Goal: find, among 9 crystals that contain niobium, a crystal whose basal-plane thermal expansion coefficient at 300 K is 4.45 ×10⁻⁶/K within 0.10 ×10⁻⁶/K. Calculations use PBEsol in Quantum ESPRESSO 7.5, one candidate at a time. Known shear moduli of the candidates, taken from earlier calculations:

| candidate | structure | shear modulus (GPa) |
|---|---|---|
| NbAlRu2 | P4/mmm | 118.90 |
| NbW2 | I4/mmm | 123.30 |
| LiNbS2 | P6_3/mmc | 62.83 |
| TaNbMo2 | P4/mmm | 92.35 |
| LiNbO3 | P6_3 | 90.56 |
| NaNbO2 | P6_3/mmc | 93.16 |
| NaNbSe2 | P6_3/mmc | 42.75 |
| NbAl3 | I4/mmm | 111.03 |
| LiNbO2 | P6_3/mmc | 108.85 |

Previous data on crystals that contain niobium link a higher shear modulus to a smaller basal-plane thermal expansion coefficient at 300 K in most cases, and that steers which candidate comes next.

First candidate: LiNbS2, with a basal-plane thermal expansion coefficient at 300 K of 7.75 ×10⁻⁶/K.

With the value too high, NbAlRu2 comes next for its higher shear modulus of 118.90 GPa, and it gives 6.48 ×10⁻⁶/K.

The result lies above the target, so the search moves to a higher shear modulus. NbW2, at 123.30 GPa, gives 4.43 ×10⁻⁶/K.

This is the crystal we were looking for, so the search stops here.